We searched among 9 crystals that contain tin for one with an effective electron mass of 0.64 mₑ, within 0.02 mₑ, calculating the effective electron mass with r2SCAN+rVV10 in VASP for one candidate at a time. All calculations were performed on structures that had previously been relaxed with PBE. Earlier calculations provide the band gap for each candidate, and these values are collected in the following table.

| candidate | band gap (eV) |
|---|---|
| K2SnBr6 (Fm-3m) | 1.560 |
| CdSi2SnO7 (C2) | 3.146 |
| HfSi2SnO8 (P1) | 3.843 |
| HfSiSn2O8 (C2) | 3.781 |
| ZrHfSnO6 (P3m1) | 2.974 |
| Sr2ZrSnO6 (C2/m) | 4.405 |
| Zr2TiSnS8 (C2/c) | 0.318 |
| TiSnPb2O6 (Fm-3m) | 2.978 |
| SiSn3S8 (C2) | 1.975 |

Since earlier results for crystals that contain tin show that a larger effective electron mass is mostly found where the band gap is larger, the search was directed accordingly.

For the first candidate, Zr2TiSnS8, we obtain an effective electron mass of 0.28 mₑ.

The value falls short of the target, and we therefore selected ZrHfSnO6, whose band gap of 2.974 eV is larger. Its calculation gives 0.69 mₑ.

This is above the target, so we turned to a crystal with a smaller band gap, namely SiSn3S8 (1.975 eV), which gives 0.44 mₑ.

With the aim of reaching 0.64 mₑ, the search was guided by a rule that, together with the values computed so far, narrows the band gap of the wanted crystal to between 1.975 eV and 2.974 eV. Since no candidate left untried has a band gap in this window, the search stops at this point. In three runs, the nearest value was 0.69 mₑ, found for ZrHfSnO6.